The aim is to find, among 13 bismuth-doped crystals, one with a substitution energy of 1.559 eV to within 0.300 eV. I compute the substitution energy for one candidate at a time using PBEsol in VASP 6.6.1. The table gives the distance to the site's neighbours of every candidate, as obtained in earlier calculations.

| candidate | crystal structure | defect | mean distance to neighbours (Å) |
|---|---|---|---|
| SiGe4Sn3 | Cm | Bi-doped, cell of 32 atoms | 2.7910 |
| MgTiB2O6 | R-3 | Bi-doped, cell of 40 atoms | 2.2132 |
| Ti5Sn3 | P6_3/mcm | Bi-doped, cell of 32 atoms | 2.9374 |
| Zn | fcc | Bi-doped, cell of 27 atoms | 2.8826 |
| NbS2 | – | Bi-doped, sheet, cell of 36 atoms | 2.6507 |
| ZrTiO4 | P2/c | Bi-doped, cell of 24 atoms | 2.3336 |
| GeSb2Te3Se | – | Bi-doped, sheet, cell of 28 atoms | 2.8092 |
| Pb2TeS | R-3m | Bi-doped, cell of 28 atoms | 3.1883 |
| TiSi | Cmmm | Bi-doped, cell of 32 atoms | 2.8916 |
| Mg8SiGe3 | Pm-3m | Bi-doped, cell of 24 atoms | 2.9430 |
| Al2CuAgTe4 | I-4 | Bi-doped, cell of 32 atoms | 2.7028 |
| Ti3VO8 | Cmmm | Bi-doped, cell of 24 atoms | 2.2495 |
| SnSiO4 | P-42_1m | Bi-doped, cell of 24 atoms | 2.1647 |

Among bismuth-doped crystals, a larger distance to the site's neighbours has mostly gone with a lower substitution energy in earlier results, and I rely on this to choose among the candidates.

For the first candidate, Bi-doped Ti3VO8, the calculation gives 6.449 eV. With the result above the target, I move to Bi-doped Zn, whose distance to the site's neighbours of 2.8826 Å is larger. The calculation gives 1.252 eV. The last two results, joined by a straight line, place the target at a distance to the site's neighbours of roughly 2.8452 Å. I take Bi-doped GeSb2Te3Se, whose distance to the site's neighbours of 2.8092 Å is closest, and obtain 1.022 eV. Bi-doped GeSb2Te3Se does not follow the rule of thumb, indicating that factors other than the distance to the site's neighbours also count. With the result below the target, I move to Bi-doped Al2CuAgTe4, whose distance to the site's neighbours of 2.7028 Å is smaller. The calculation gives 1.556 eV. This crystal is the one sought, as its value is close enough to 1.559 eV to meet the tolerance.